Calculations with HSE06@PBE, carried out in GPAW 26.7.0 for one candidate after another, are used to find which of 11 crystals of space group R-3 that contain fluorine has a minimum direct gap of 8.31 eV within 0.09 eV. Geometries were taken from an earlier relaxation with r2SCAN. For every candidate the mean atomic mass is known in advance. The values are given below.

```
candidate  mean atomic mass (u)
RbPF6                        29
CsAsF6                       40
TlAsF6                       49
KAsF6                        29
LiAsF6                       24
BaSnF6                       46
RbSbF6                       40
RbAsF6                       34
RbBiF6                       51
CsSbF6                       46
CdSnF6                       43
```

For crystals of space group R-3 that contain fluorine, earlier results link a higher mean atomic mass to a smaller minimum direct gap in most cases. The choice of the next candidate follows this rule.

The search starts with RbAsF6. Its minimum direct gap is 8.18 eV. Being too low, the value points to a lower mean atomic mass. Accordingly, KAsF6 (29 u) is calculated next, giving 8.07 eV. Contrary to the rule of thumb, KAsF6 lies further from the target than the previous candidate. The mean atomic mass alone does not decide the outcome, and the search goes on. Being too low, the value points to a lower mean atomic mass. Accordingly, LiAsF6 (24 u) is calculated next, giving 8.22 eV. That matches the target of 8.31 eV within the tolerance, so this is the crystal that was looked for.